The task is to find the share of Ni replaced by Li at which MgInNi2 (I4/mmm) has a lattice parameter c of 6.6544 Å, to within 0.0100 Å, using calculations with PBEsol in VASP 6.6.1. The set of possible settings is fixed: runs can be made at 0, 25, 50, 75 and 100 %, but not at any other value.

Our first run is at 50 %, and it comes out at 6.2488 Å. This is too low, and from a single run we cannot tell which way to go, so we make a second run at 25 %. It gives 6.1834 Å. Since the last step made things worse, we turn around and go to 75 %, obtaining 6.6144 Å. Since the last step helped but fell short, we take a further step to 100 %. The result is 6.6484 Å. This meets the target of 6.6544 Å within the tolerance, and the search is complete.